The aim is to find the share of Ba replaced by Pb at which the refractive index at 589 nm of Ba3PdO4 (I4/mmm) reaches 3.774, within 0.050. This is determined by a series of PBEsol calculations in GPAW 26.7.0. Within this study, a crystal can be evaluated at 0, 33.3, 66.7 and 100 % only.

A first calculation is made at 33.3 % and returns 3.497.

The value is too low. Since one run alone does not indicate the direction, a further calculation is performed at 100 %. It yields 3.773.

With this result inside the tolerance, the search is complete after two runs.